UPET calculations with PET-OMat-S guide the search. The target is a density of 5.639 g/cm³ for Ga3AsN2 (P3m1), within 0.008 g/cm³. We vary the biaxial strain in the (0001) plane. We can run the calculation only at -1, -0.5, 0, +0.5 and +1 %.

We start at 0 %. The result is 5.696 g/cm³. Here stretching a crystal usually lowers its density. Our result is too high, so +1 % is the sensible next step. It yields 5.602 g/cm³.

The linear estimate from the last two runs is about +0.61 %. The nearest setting we can use is +0.5 %. The result is 5.644 g/cm³. This is close enough. We end the search here.